Which of these 14 crystals that contain titanium has a density of 6.23 g/cm³, to within 0.20 g/cm³? We work through them one at a time with PBEsol in VASP. Each candidate's mean atomic mass is known in advance and given below.

```
candidate            mean atomic mass (u)
SrTiO3 (R3m)                         36.7
KTiSn2O6 (Amm2)                      42.0
Ti3WC4 (R-3m)                        46.9
TiNbGe2 (R-3m)                       71.5
CdTiO3 (Imma)                        41.7
TiMo7 (P2/m)                         89.9
TiNbN2 (P321)                        42.2
Ti2SiGeO8 (C2/m)                     27.0
TiAl5 (R32)                          30.5
Sr2HfTiO6 (P4/m)                     49.8
Ba2CaTi3O9 (P4/mmm)                  40.2
SrTiO3 (P4mm)                        36.7
TiMoN (R3m)                          52.6
Ca2TiPbO6 (Fm-3m)                    43.1
```

Among crystals that contain titanium, a higher mean atomic mass mostly goes with a higher density, according to earlier results. This tells us where to look first.

The first candidate is TiMo7. Its density comes out as 9.75 g/cm³. That is too high, so next we take a crystal with a lower mean atomic mass: Sr2HfTiO6, whose mean atomic mass is 49.8 u. It gives 6.51 g/cm³. A straight line through the last two results puts the target at a mean atomic mass of about 46.3 u. Of the candidates left, Ti3WC4 comes nearest (46.9 u), and it gives 7.81 g/cm³. With Ti3WC4 we went further from the target instead of closer. The mean atomic mass clearly does not decide everything, but we continue. To bring the value down we choose a lower mean atomic mass: TiAl5 has 30.5 u and gives 3.16 g/cm³. The linear estimate says a mean atomic mass of about 41.3 u. We pick CdTiO3, whose mean atomic mass of 41.7 u is the closest available, and obtain 6.28 g/cm³. That meets the target of 6.23 g/cm³ within the tolerance, and the search stops here.